### Looking for the share of Se replaced by S that gives ZnIn2Se4 (P-42m) the wanted mean nearest-neighbour distance

Goal for ZnIn2Se4 (P-42m): find the share of Se replaced by S at which its mean nearest-neighbour distance reaches 2.3958 Å, within 0.0060 Å. We calculate this with HSE06 in VASP. The available settings are limited to 0, 25, 50, 75 and 100 %, and the answer must be sought among these.

First run at 50 %: 2.4333 Å. Too high so far. To see which direction helps, a second run at 100 %: 2.3954 Å. That is within the tolerance, so the search stops here after two runs. By interpolation between runs, 2.3958 Å exactly would sit at about 99.5 %.